At which biaxial strain in the (001) plane does Cd2Hg2Te2SeS (Pmm2) attain a mean nearest-neighbour distance of 2.6495 Å, within 0.0009 Å? Stillinger-Weber calculations in LAMMPS 22 Jul 2025 address this. The accessible settings are limited to -1, -0.5, 0, +0.5 and +1 %.

At +0.5 %, the initial calculation yields 2.6448 Å.

The value so far is too low. Since stretching a crystal usually moves its atoms apart, the next run uses +1 % and gives 2.6491 Å.

The result agrees with the target of 2.6495 Å within the tolerance, and the search is complete.